Searching among crystals that contain hydrogen for a chosen band gap

This search runs through 15 crystals that contain hydrogen, one calculation at a time, until one has a band gap of 2.06 eV, within 0.20 eV. All calculations use LDA in Quantum ESPRESSO. The atomic positions and cell shapes come from an earlier relaxation with r2SCAN+D3(BJ), a different method from the one used for the values themselves.

The mean atomic mass of every candidate is already known and is listed in the table below.

```
candidate	mean atomic mass (u)
ZnAu2SiH8 (P3m1)	41
H2C5S2BrN2 (P2_1/c)	20
PHF2 (P2_12_12_1)	17
LiHO (P4/nmm)	8
HSe (P4_12_12)	40
HO (P4_12_12)	9
H2O (I4_1/amd)	6
ZnAg2SiH8 (P3m1)	26
PH2C8SF3 (P-1)	15
ScHO2 (R-3m)	19
ScHO2 (Cmc2_1)	19
H2O (C222_1)	6
H5C7 (P2_1)	7
PH2C8OF3 (P-1)	13
HgH4C3NCl2 (P-1)	30
```

Previous results for crystals that contain hydrogen point to a pattern. Those with a higher mean atomic mass tend to have a smaller band gap, and this pattern steers the search.

For H2O (I4_1/amd), tried first, the band gap is 5.38 eV.

The result is above the target. Turning to a crystal with a higher mean atomic mass, we pick HgH4C3NCl2 (30 u) and get 2.44 eV.

To bring the value down toward the target, we take HSe, with a higher mean atomic mass of 40 u. Its result is 2.19 eV.

This result is within the tolerance, and so this crystal is the answer to the search.